This part records a search among 14 crystals that contain bismuth for a minimum direct gap of 2.113 eV, within 0.100 eV. Each candidate was calculated on its own with PBE in GPAW. The table below lists the formation energy of each candidate, taken from earlier calculations.

```
candidate   structure  formation energy (eV/atom)
TaBiO4          P-4m2                      -1.934
Ba2Bi2O5       P2_1/c                      -1.893
BiSbSe3            Cc                      -0.239
Ba2TaBiS6         R-3                      -1.258
K2Ca2BiAs        P4mm                      -0.770
Cs2RbBiF6       Fm-3m                      -2.638
La2BiClF2        P4mm                      -2.593
NaBiBr2F2        P4mm                      -1.740
Bi2SO2         I4/mmm                      -0.938
TaBiO4         Cmc2_1                      -2.200
LuTa2BiSe8         Cm                      -0.659
ScBiO3            R3m                      -2.327
NaBiS2           Fdd2                      -0.742
LaScBi2O6          R3                      -2.273
```

In my earlier results for crystals that contain bismuth, those with a higher formation energy mostly have a smaller minimum direct gap. I used this to guide the choice, but only within crystals that contain bismuth.

The first candidate was Ba2TaBiS6. Its minimum direct gap came out as 1.087 eV.

Since the result was too low, the next candidate needed a lower formation energy. I chose Ba2Bi2O5, with -1.893 eV/atom, and got 2.111 eV.

This crystal is the one I was looking for, so the search ends here.